This search looks for the biaxial strain in the (001) plane at which the volume per atom of PdPb2 (I4/mcm) comes to 25.33 Å³, to within 0.04 Å³. PET-OMat-S calculations, run in UPET. We can compute at 0, +1.5, +3 and +4.5 %, and at no setting in between.

Run 1: +3 %, result 25.02 Å³. As stretching a crystal usually gives it more volume, a value that is too low calls for a step toward +4.5 %. That run gives 25.34 Å³. Close enough to the target of 25.33 Å³. Search finished. Interpolated setting for exactly 25.33 Å³: about +4.45 %.